At which biaxial strain in the (001) plane does the mean nearest-neighbour distance of Ni2PdIrSi2Ge2 (Pm) reach 2.3496 Å, within 0.0008 Å? This section answers the question with PBEsol calculations in the unnamed plane-wave code. Calculations are available only at -1.5, -0.75, 0, +0.75 and +1.5 %.

A first calculation at -0.75 % yields 2.3454 Å. So far the value is too low. It is known that stretching a crystal usually moves its atoms apart. The next run accordingly used 0 % and obtained 2.3491 Å. With this result inside the tolerance, the search is complete.